Here we search 14 crystals that contain cobalt for one with an electron–phonon coupling constant of 0.228, with a tolerance of 0.020. Each step is an r2SCAN calculation in the unnamed code for a single candidate. Before we start, it helps to look at the Drude plasma energy of each candidate, which is known from earlier calculations.

| candidate | structure | Drude plasma energy (eV) |
|---|---|---|
| TaCo2Cu | P4/mmm | 2.87 |
| HfCo2Si2 | I4/mmm | 4.53 |
| CoPdO2 | R-3m | 3.77 |
| Al3CoNi2 | P-3m1 | 5.67 |
| CoAuSn2 | P-3m1 | 5.92 |
| In3CoNi2 | Cmmm | 4.56 |
| LaCo2Ge2 | I4/mmm | 3.83 |
| CoW | P4/mmm | 6.60 |
| TaCo2Mo | Cmmm | 6.37 |
| NbCo2Mo | Cmmm | 6.79 |
| CoSi2 | fluorite | 6.55 |
| GaCo | CsCl type | 4.07 |
| AlGa2Co2 | P-3m1 | 4.87 |
| CoAuSn4 | P4/mmm | 4.94 |

Earlier results tell us something helpful about crystals that contain cobalt: those with a higher Drude plasma energy mostly have a larger electron–phonon coupling constant. We let this guide the search.

1. Starting with Al3CoNi2, we get an electron–phonon coupling constant of 0.324.
2. To bring the value down toward the target, we try CoAuSn4, with a lower Drude plasma energy of 4.94 eV. The result is 0.348.
3. Against our expectation, CoAuSn4 gives a result further from the target. Clearly more than the Drude plasma energy matters here, and we carry on. We are above the target, so we go to GaCo, whose Drude plasma energy of 4.07 eV is lower. This gives 0.114.
4. If the Drude plasma energy and the result were linked by a straight line, the target would sit at about 4.49 eV. We choose HfCo2Si2, whose Drude plasma energy of 4.53 eV is closest, and get 0.221.

This is within the tolerance of the target, so this crystal is the one we were looking for.